Looking for the biaxial strain in the (0001) plane that gives In4Te2SeS (P3m1) a band gap of 0.809 eV (within 0.010 eV). Using HSE06 in PySCF. Relaxation was done separately, with PBE+D3(BJ). Settings are limited to -1.5, -1, -0.5 and 0 %. Other values cannot be run.

First run at 0 %: 0.514 eV.

Too low at the first run, which sat at the edge of the settings. So we can only go one way. The next run uses -0.5 %. Result: 0.621 eV.

A line through the last two points hits the target near -1.38 %. Closest option is -1.5 %. Got 0.810 eV.

Close enough to 0.809 eV. Search done after three runs.